We look for a crystal with an ionisation energy of 5.346 eV, allowing 0.090 eV, among 9 films with (110) faces that contain phosphorus. One candidate at a time is calculated with PBE in GPAW 26.7.0.

Earlier calculations give the band gap for every candidate, as listed below.

| candidate | crystal structure | film | band gap (eV) |
|---|---|---|---|
| GaP(110) | zinc blende | 5.8 Å | 0.5 |
| Sr3Ca6BiAs2P3(110) | – | 9 Å, As at the surface | 0.2 |
| ZnGeP2(110) | I-42d | 3.9 Å | 1.3 |
| AgPS3(110) | C2/m | 5.7 Å | 1.5 |
| AlP(110) | zinc blende | 9.7 Å | 1.1 |
| YPbPSe(110) | P4/mmm | 11.8 Å | 0.2 |
| Ge6P2N4O3(110) | – | 9 Å, P at the surface | 0.5 |
| AlB2P3(110) | Cmc2_1 | 5.2 Å | 0.9 |
| Al3PN2(110) | Cmc2_1 | 15.1 Å | 2.4 |

Within films with (110) faces that contain phosphorus, the ionisation energy has mostly been higher where the band gap is larger, according to earlier results. This rule, limited to films with (110) faces that contain phosphorus, steers the choice of candidates.

First calculated is AgPS3(110), and the result is 5.691 eV.

Since the result lies above the target, we turn to a crystal with a smaller band gap. This is ZnGeP2(110), at 1.3 eV, and it gives 5.721 eV.

The rule of thumb fails for ZnGeP2(110), whose result lies further from the target. Something besides the band gap plays a part, and the search continues. Since the result lies above the target, we turn to a crystal with a smaller band gap. This is AlP(110), at 1.1 eV, and it gives 5.720 eV.

That is too high, so the next candidate has a smaller band gap: AlB2P3(110), with 0.9 eV. It gives 5.352 eV.

The search ends with this crystal, after four runs.